Search over thickness of a hydrogen-capped film with (001) faces for a set ionisation energy in SiGe (C2/c)

At what thickness of a hydrogen-capped film with (001) faces does the ionisation energy of SiGe (C2/c) reach 4.72 eV, within 0.03 eV? Calculations with PBEsol in VASP answer this. Runs are available only at 5.6, 8.3, 11.1 and 13.9 Å.

At 8.3 Å, the first result is 4.96 eV. The result is too high. With only one point, the direction is unknown. A second run at 13.9 Å gives 4.71 eV. That is within the allowed distance from 4.72 eV. The search is complete.